**Screening crystals that contain molybdenum for a target minimum direct gap**

Calculations with LDA in Quantum ESPRESSO, one candidate at a time, look for a minimum direct gap of 1.384 eV within 0.020 eV among 12 crystals that contain molybdenum. Before these calculations, all structures were relaxed with r2SCAN+rVV10.

Already known mean atomic mass per candidate:

| candidate | mean atomic mass (u) |
|---|---|
| WMo3S8 (Imm2) | 60.7 |
| MoTe2 (P6_3/mmc) | 117.0 |
| WMo3Se8 (Pmm2) | 92.0 |
| MoSe2 (P6_3/mmc) | 84.6 |
| W2MoTe6 (P3m1) | 136.6 |
| MoTeSe (P6_3mc) | 100.8 |
| W2MoO6 (P3m1) | 62.2 |
| WMo3Te8 (Imm2) | 124.4 |
| W2MoS6 (P3m1) | 72.9 |
| MoTe2 (R3m) | 117.0 |
| Mo2TeS3 (P3m1) | 69.3 |
| MoTe2 (P6_3mc) | 117.0 |

The search is guided by earlier results for crystals that contain molybdenum: where the mean atomic mass is higher, the minimum direct gap is mostly smaller.

1. For WMo3S8, the first candidate, minimum direct gap is 1.535 eV.
2. The value is above the target, so the next candidate has a higher mean atomic mass. This is W2MoS6 (72.9 u), which gives 1.503 eV.
3. Above the target, so a higher mean atomic mass is tried next. MoSe2, at 84.6 u, gives 1.392 eV.

Close enough to 1.384 eV, so this is the crystal sought.